# Locating the pressure at which Na2TaNbO6 (Pmm2) attains a given change in volume per atom

Using LAK in VASP 6.6.1, we determined the pressure required for the change in volume per atom of Na2TaNbO6 (Pmm2) to equal −3.5 % within 0.2 %. Runs are available at 3, 6, 9 and 12 GPa and at no other settings.

An initial calculation at 3 GPa returned −2.0 %. An extreme setting was used for the first run, and its value exceeded the target. The remaining candidates therefore all lay to one side of it. Moving to 6 GPa gave −3.6 %. The result is within the tolerance, and no further runs were needed. In total the search took two runs. By interpolation, the precise value of −3.5 % corresponds to about 5.81 GPa.